The goal is a density of 8.696 g/cm³ for HfTiW2O8 (Cmm2), give or take 0.010 g/cm³. The question is what biaxial strain in the (001) plane gets there. We use PET-OMAD-S calculations in UPET to find out. Runs were possible at a fixed set of settings only. These were -1.5, -0.75, 0, +0.75 and +1.5 %.

A first calculation at +0.75 % gives 8.765 g/cm³. The current value is too high. Here the physics helps, since stretching a crystal usually lowers its density. The next setting is therefore +1.5 %. It gives 8.692 g/cm³. The value is within the tolerance. No further runs are needed. Between the runs, interpolation places the exact target of 8.696 g/cm³ at around +1.459 %.